**Finding the biaxial strain in the (010) plane that gives BiSBr (Pnma) the wanted strain normal to the plane**

Using PET-MAD-S 1.6+D3(BJ) in UPET, I search for the biaxial strain in the (010) plane at which the strain normal to the plane of BiSBr (Pnma) equals 0.9 %, within 0.1 %. I can only run the calculation at the following settings: -2, -1, +1 and +2 %.

At -1 % the calculation gives 0.5 %.

My result is too low at this point. Since a crystal that is stretched in a plane usually gets thinner across it, the next setting should be -2 %. It gives 1.2 %. Between the neighbouring settings -2 % and -1 % the result passes 0.9 %, but neither of them comes within the tolerance. Of the two, -2 % is closer, giving 1.2 %. If I draw a straight line between them, it meets the target at roughly -1.6 %.